At which strain along [1-100] under uniaxial stress does the density of Ti7CN6 (R-3m) reach 5.365 g/cm³, within 0.007 g/cm³? Calculations with r2SCAN in the unnamed plane-wave code answer this. Calculations can be done at -3.6, -2.4, -1.2 and 0 % and at no other setting.

Starting at −3.6 %, the result is 5.449 g/cm³. It is known that stretching a crystal usually lowers its density. With the current value too high, the search continues at −1.2 %, which yields 5.379 g/cm³. The last change went the right way without reaching the target. Continuing to 0 % gives 5.344 g/cm³. Since −1.2 % and 0 % are neighbours and their results bracket 5.365 g/cm³ without either falling within the tolerance, the search stops here. Of the two, −1.2 % is closer, at 5.379 g/cm³, and a straight line between them meets the target at about −0.7 %.